### Biaxial strain in the (001) plane required for a given volume per atom in SnPb2SeS2 (Imm2)

For SnPb2SeS2 (Imm2), the biaxial strain in the (001) plane is varied until the volume per atom comes to 25.8 Å³ within 0.1 Å³. Method: LDA, program: CP2K 2026.2. Runs are possible only at the following settings: -3, -1.5, 0, +1.5 and +3 %.

A first run at 0 % gives 24.9 Å³.

The value so far is too low. Since stretching a crystal usually gives it more volume, the next setting was taken on the side this indicates: +3 %, which gave 25.8 Å³. This falls within the tolerance, so no further settings were tried.